Search over biaxial strain in the (0001) plane for a given in-plane stress of Bi2Te3 (R-3m)

For Bi2Te3 (R-3m), the biaxial strain in the (0001) plane is varied until the in-plane stress is within 0.10 GPa of 1.04 GPa. The runs use PBE+D3(BJ) in GPAW 26.7.0. The available settings are limited to -1.6, -0.8, +0.8 and +1.6 %.

The initial run is at -1.6 %. It gives -1.06 GPa. So far the result is too low. It is known that more stretching needs more tensile stress. This points to +0.8 % as the next setting, and it gives 0.50 GPa. A straight line through the last two runs reaches the target at about +1.63 %. The nearest available setting is +1.6 %, which gives 0.97 GPa. The result lies close enough to the target of 1.04 GPa, so no further run is needed.